Which of 15 crystals of space group P-3m1 has a formation energy of -2.677 eV/atom, within 0.100 eV/atom? The formation energy is calculated with SevenNet-0 in SevenNet for one candidate at a time.

The mean nearest-neighbour distance of the candidates, as obtained in earlier calculations, is summarised in the following table.

```
candidate	mean nearest-neighbour distance (Å)
VMo2N3	2.130
Na5LiF6	2.288
IrMo	2.724
MnFe2Ni9	2.499
Hf2TiO6	2.123
BaAg2S2	2.784
HfTiIn2Si2	2.791
YSc2N3	2.309
Zr2HfO6	2.207
Al2GaF9	1.830
Hf2N2O	2.164
WMo2	2.750
Ti2VCN2	2.109
Li3In2	2.754
LaYGa2O6	2.019
```

Within crystals of space group P-3m1, earlier results link a larger mean nearest-neighbour distance to a higher formation energy in most cases. The candidates are chosen accordingly.

Starting with Ti2VCN2, the formation energy is found to be -1.249 eV/atom. This result is too high, so the next candidate has a smaller mean nearest-neighbour distance: Al2GaF9, with 1.830 Å. It gives -3.187 eV/atom. The result lies below the target. The search therefore moves to LaYGa2O6, whose mean nearest-neighbour distance is larger at 2.019 Å, and obtains -2.682 eV/atom. The crystal therefore meets the requirement, and no further candidate is examined.